The question is at which biaxial strain in the (100) plane the mean nearest-neighbour distance of Si2GeO6 (C222) reaches 1.643 Å, within 0.001 Å. I answer it with PET-OMat-S calculations in UPET 0.3.1. For this check, calculations are possible at -1, 0, +1 and +2 % only, and I cannot add intermediate settings.

At 0 % the result is 1.637 Å.

It is known that stretching a crystal usually moves its atoms apart. The value I have is too low, so I stepped to +1 % on the appropriate side and obtained 1.640 Å.

From the last two runs, a linear estimate points to about +2.0 %, so I chose +2 % as the nearest available setting. It gives 1.643 Å.

This value is acceptable, and I stopped the search.